## Tuning the mean nearest-neighbour distance of WBi2O6 (Aea2) by strain along [001] under uniaxial stress

For WBi2O6 (Aea2), the strain along [001] under uniaxial stress is varied until the mean nearest-neighbour distance comes to 2.0373 Å within 0.0005 Å. Method: SevenNet-0, program: SevenNet. The available settings are limited to -1.6, -0.8, 0, +0.8 and +1.6 %.

A first run at 0 % gives 2.0323 Å. This is too low. The direction is not known from one run, so a second run is made at −0.8 %. It gives 2.0350 Å. By a straight line through the two latest results, the target lies at about −1.48 %. The run at −1.6 %, nearest to it, gives 2.0375 Å. This meets the target of 2.0373 Å within the tolerance. No further runs were made.